We search 11 crystals that contain silicon for one with a density of 8.539 g/cm³, within 0.300 g/cm³. Each candidate is calculated in turn with PBEsol in VASP. For guidance, the table below gives the known mean atomic mass of each candidate.

```
candidate            mean atomic mass (u)
Nb3Ni4WSi4 (Pm)                        67
ZrTiV4Si12 (P2)                        38
W2MoSi5Ge (I4mm)                       75
NiIr5Si3Ge3 (Imm2)                    110
ZrTiCo2Si4 (Pm)                        46
Pt4Si3Ge (Pmc2_1)                     117
TiPtSiGe (P2_1)                        86
MgCu2SiSe4 (Pmn2_1)                    62
Hf2TiNiSi4 (Pm)                        72
NbW2Si3Ge3 (I4mm)                      85
Si4GeC3 (P-43m)                        28
```

Among crystals that contain silicon, a higher mean atomic mass has in earlier results mostly gone with a higher density, and we use this to pick the next candidate.

The first candidate is MgCu2SiSe4, and its density comes out as 4.752 g/cm³.

The result is below the target. Next is TiPtSiGe, with a higher mean atomic mass of 86 u, which gives 9.122 g/cm³.

A straight line through the last two results puts the target at a mean atomic mass of about 83 u. Of the crystals left, NbW2Si3Ge3 comes nearest, at 85 u, and gives 9.730 g/cm³.

This goes against the rule of thumb, since NbW2Si3Ge3 moved away from the target. The mean atomic mass is clearly not the only factor, and the search goes on. Since the value is too high, we move to W2MoSi5Ge, which has a lower mean atomic mass (75 u). The result is 9.177 g/cm³.

Linear estimation from the last two results points to a mean atomic mass of about 63 u. Next is Nb3Ni4WSi4, closest at 67 u, giving 8.602 g/cm³.

This crystal meets the target of 8.539 g/cm³, so the search stops after five runs.